### Which of the crystals that contain boron has the wanted volume per atom

Question: which of 10 crystals that contain boron has a volume per atom of 9.618 Å³, within 0.300 Å³? The volume per atom is calculated with r2SCAN in the unnamed plane-wave code, one candidate at a time. For every candidate, the mean atomic mass is already known. It is listed below.

```
candidate    structure  mean atomic mass (u)
HfB        zinc blende                  94.7
BN                Fmm2                  12.4
In2BAs3           P3m1                  77.5
ZrB          CsCl type                  51.0
Al3BP4           P-43m                  27.0
B2As3            P-3m1                  49.3
B2BiSb           P-4m2                  88.1
AlBP2            P-4m2                  24.9
GaB3As4           Pmm2                  50.2
B4As3N            Amm2                  35.3
```

The choice follows a trend seen in earlier results for crystals that contain boron. There, a higher mean atomic mass mostly means a larger volume per atom. Run 1 is B2BiSb. Its volume per atom comes out as 19.297 Å³. This is too high. The next candidate is AlBP2, whose mean atomic mass is lower, at 24.9 u. It gives 15.895 Å³. Too high. Next is a crystal with a lower mean atomic mass, BN at 12.4 u. Result: 9.428 Å³. That matches 9.618 Å³. Search done after three runs.